At which pressure does the band gap of GaHgCl4 (P-1) reach 3.605 eV, within 0.010 eV? Calculations with TASK in VASP can answer this. A separate method, HSE06+D3, was used earlier to relax the crystal structures. Runs were possible at a fixed set of settings only. These were 0, 1, 2 and 4 GPa.

The first run is at 0 GPa. It gives 3.812 eV. A value that is too high at an end of the range leaves just one direction to go. So the search moves to 2 GPa. This run gives 3.684 eV. A linear estimate from the last two results points to about 3.2 GPa. We run the closest setting, 4 GPa, and get 3.601 eV. The value is within the tolerance. No further runs are needed.